**Finding the strain along [111] under uniaxial stress that gives CsRbCd2F6 (Fm-3m) a chosen volume per atom**

The question here is at which strain along [111] under uniaxial stress the volume per atom of CsRbCd2F6 (Fm-3m) reaches 18.63 Å³, within 0.01 Å³. I answered it with PW91 calculations in SIESTA. Runs are possible only at the following settings: -2, -1, 0, +1 and +2 %.

The first run, at 0 %, gives 18.48 Å³.

So far the result is too low. Since stretching a crystal usually gives it more volume, the next setting should be +1 %. The run with +1 % gives 18.55 Å³.

Following a straight line through the last two points, the target lies near +2.1 %. The next run is therefore at +2 %. It gives 18.63 Å³.

This is within the tolerance. The search is complete.

The following table gives each run in the order of calculation.

```
strain (%)  volume per atom (Å³)
0                          18.48
1                          18.55
2                          18.63
```